At what strain along [001] under uniaxial stress does the volume per atom of ZnCd3S4 (Cm) come to 24.844 Å³, within 0.010 Å³? Calculations with PET-OMat-S in UPET answer this. The available settings are limited to 0, +1, +2 and +3 %.

The first calculation is done at 0 %. It comes out at 24.595 Å³. Our current value is too low, and stretching a crystal usually gives it more volume. The search therefore moves to +1 %, which gives 24.675 Å³.

From a straight line through the previous two runs, the estimate is about +3.1 %. The next run is at +3 %, as near to it as we can get, giving 24.837 Å³. This is close enough to the target, and no further runs are needed.